Finding the biaxial strain in the (001) plane that gives AlGa2Sb2As (Imm2) a wanted volume per atom

We want the volume per atom of AlGa2Sb2As (Imm2) to come to 26.00 Å³, within 0.04 Å³, by changing the biaxial strain in the (001) plane. Calculations with PET-MAD-S 1.6 in UPET show when it does. The choice is limited to -3, -2, -1 and 0 %, the only settings at which runs can be made.

We start at 0 % and get 26.89 Å³. So far the result is too high. We know that stretching a crystal usually gives it more volume, so we move to -2 % and get 26.32 Å³. A linear estimate from the last two runs points to about -3.1 %, so we run at -3 %, the closest setting, and get 26.02 Å³. That is close enough to 26.00 Å³, so we stop.